### Screening crystals that contain arsenic for a given effective hole mass

The goal is a crystal with an effective hole mass of 0.29 mₑ. A deviation of up to 0.01 mₑ is accepted. There are 11 crystals that contain arsenic to choose from. We calculate them one by one with r2SCAN in VASP 6.6.1.

Earlier calculations provide the band gap for each candidate, as listed in the table.

<table>
<tr><th>candidate</th><th>structure</th><th>band gap (eV)</th></tr>
<tr><td>CdSiSbAs</td><td>I2_12_12_1</td><td>0.488</td></tr>
<tr><td>Ca2Mg4Bi3As</td><td>P3m1</td><td>1.032</td></tr>
<tr><td>AlIn2SbAs2</td><td>Imm2</td><td>0.399</td></tr>
<tr><td>In5AsP4</td><td>Cm</td><td>0.809</td></tr>
<tr><td>Al6SbAs4P</td><td>C222</td><td>1.515</td></tr>
<tr><td>Al8AsP7</td><td>Cm</td><td>1.809</td></tr>
<tr><td>In3As2P</td><td>Imm2</td><td>0.370</td></tr>
<tr><td>AlIn2AsP2</td><td>I-4m2</td><td>1.365</td></tr>
<tr><td>Mg2Ge2SbAs2P</td><td>C2</td><td>1.085</td></tr>
<tr><td>Ga5InAs5P</td><td>P1</td><td>0.802</td></tr>
<tr><td>Al3Ga2Sb4As</td><td>Imm2</td><td>0.855</td></tr>
</table>

Earlier results for crystals that contain arsenic show that those with a larger band gap mostly have a larger effective hole mass. This guides the choice of candidate.

Ca2Mg4Bi3As is calculated first. It gives 0.19 mₑ. This lies below the target. We therefore try Al6SbAs4P, whose band gap is larger, at 1.515 eV. Its result is 0.29 mₑ. The crystal matches the target within the tolerance. The search ends.